Locating a crystal with a given substitution energy among antimony-doped crystals that contain germanium

Using VASP 6.6.1 with PBE, we calculate the substitution energy of 10 antimony-doped crystals that contain germanium, one at a time, looking for a value of 0.742 eV within 0.090 eV. Earlier calculations give the distance to the site's neighbours of each candidate, as listed in the table below.

```
candidate	crystal structure	defect	mean distance to neighbours (Å)
SiGe3	R3m	Sb-doped, cell of 28 atoms	2.6767
Ge3N4	P6_3/m	Sb-doped, cell of 28 atoms	2.0509
Si7Ge3	Imm2	Sb-doped, cell of 30 atoms	2.6061
Pt2Ge	P-62m	Sb-doped, cell of 27 atoms	2.7198
Al3Pd4Ge	R3	Sb-doped, cell of 32 atoms	2.9052
Si5Ge3C2	R3m	Sb-doped, cell of 30 atoms	2.5716
Si3Ge2Sn2C3	P3m1	Sb-doped, cell of 30 atoms	2.2255
SiGeN2O	P2_1	Sb-doped, cell of 30 atoms	2.0729
Ti4Si3Ge	Fmmm	Sb-doped, cell of 32 atoms	2.8826
Pt3SiGe	Cmcm	Sb-doped, cell of 30 atoms	2.6959
```

Earlier results for antimony-doped crystals that contain germanium show that those with a larger distance to the site's neighbours mostly have a lower substitution energy, and we use this to guide the choice. For Sb-doped Si3Ge2Sn2C3, the first candidate, the calculated substitution energy is 1.403 eV. This is too high, so the next candidate should have a larger distance to the site's neighbours: Sb-doped Si5Ge3C2, with 2.5716 Å. It gives 1.363 eV. The value lies above the target, and the next choice is therefore Sb-doped Pt2Ge, with a larger distance to the site's neighbours of 2.7198 Å. Its result is 0.679 eV. The target of 0.742 eV is met within the tolerance, so this is the crystal we wanted.